**Adjusting strain along [010] under uniaxial stress to set the minimum direct gap of Sb2Se3 (Pnma)**

The aim was a minimum direct gap of 0.816 eV for Sb2Se3 (Pnma), with a tolerance of 0.003 eV, reached by varying the strain along [010] under uniaxial stress. All runs were done in Quantum ESPRESSO at the PBE+D3(BJ) level. Runs were available for 0, +1, +2 and +3 %, and only for these.

At +3 %, the starting point, the result was 0.723 eV. The first run used a setting at one end of the range and gave a value that was too low. The search therefore moved to the only side left and tried +2 %, which gave 0.778 eV. From the last two runs, a linear estimate placed the target near +1.3 %. Since +1 % was the closest available setting, it was used, giving 0.816 eV. The result lay within the tolerance of the target, so no further runs were made.

All runs are collected in the table below, in the sequence in which they were performed.

| strain (%) | minimum direct gap (eV) |
|---|---|
| 3 | 0.723 |
| 2 | 0.778 |
| 1 | 0.816 |